An effective hole mass of 2.25 mₑ, within 0.04 mₑ, is the target of this search among 9 crystals that contain magnesium. For each candidate, the effective hole mass is obtained from a separate r2SCAN calculation in the unnamed plane-wave code.

Below, each candidate is listed with its band gap from earlier calculations.

```
candidate,structure,band gap (eV)
MgZn2PbTe4,P-4m2,1.060
MgZn2Cd3O6,P31m,0.768
Mg5Te4S,I-4m2,2.805
Ca3LiMgB3N6,R-3m,2.619
MgZnTe2,P3m1,1.827
MgAu2SiSe3S,Cm,0.679
MgZnSe2,R3m,2.232
Mg4Zn3O7,R-3m,2.672
MgTiO3,C2/m,3.269
```

The choice of candidates is guided by earlier results for crystals that contain magnesium, in which a larger band gap mostly goes with a larger effective hole mass.

The search starts with MgZnSe2, which gives 0.38 mₑ. The last result falls short of the target. A candidate with a larger band gap is therefore calculated: MgTiO3 (3.269 eV), which yields 2.25 mₑ. This is within the tolerance around the target of 2.25 mₑ, so this crystal is the one sought. The search is ended after two runs.